At which strain along [001] under uniaxial stress does the volume per atom of TaWMo2S8 (Pmm2) reach 17.315 Å³, within 0.020 Å³? We answer this with GFN1-xTB calculations in tblite 0.8.0. The accessible settings are restricted to -1.6, -0.8, 0, +0.8 and +1.6 %.

A first calculation at -0.8 % yields 17.033 Å³. With the value too low, the next step follows from physics: stretching a crystal usually gives it more volume. Hence 0 %, giving 17.127 Å³. From a straight line through the last two points, the target lies near +1.60 %. The run at +1.6 %, closest to it, yields 17.314 Å³. After three runs, the result at +1.6 %, 17.314 Å³, matches the target.